Finding a suitable band gap among crystals that contain oxygen

This page records a search among 13 crystals that contain oxygen for a band gap of 2.56 eV (tolerance 0.20 eV). Each candidate was calculated individually with HSE06 as implemented in VASP. All calculations start from structures relaxed with r2SCAN. The mean atomic mass is available for all candidates and is tabulated here.

| candidate | structure | mean atomic mass (u) |
|---|---|---|
| BaSr2Hf3O9 | P4/mmm | 66.14 |
| TiSi2O6 | C2 | 22.23 |
| LaCoO3 | R-3c | 49.17 |
| MgZn2CdO4 | R3m | 41.43 |
| Sc3GaO | Pm-3m | 44.12 |
| Zr3TiO8 | Pmm2 | 37.46 |
| TiO2 | P4_2/nmc | 26.62 |
| SrPt2O6 | P-31m | 63.75 |
| ZrTiPb2O6 | R3m | 64.95 |
| Y2Si2O7 | C2/m | 31.45 |
| TaVO5 | P-1 | 44.56 |
| BiO2 | rutile | 80.33 |
| Hf2O | CdI2 type | 124.33 |

In earlier results for crystals that contain oxygen, crystals with a higher mean atomic mass have mostly shown a smaller band gap. This observation is used to choose among the candidates.

1. Starting with SrPt2O6, the result is 0.00 eV.
2. As the result falls short of the target, the search moves to a lower mean atomic mass. The next candidate, Zr3TiO8 (37.46 u), yields 4.24 eV.
3. Linear estimate from the last two results: a mean atomic mass of about 47.88 u. The closest remaining candidate is LaCoO3, at 49.17 u. It gives 2.63 eV.

This is the crystal that was looked for, and the search concludes after three runs.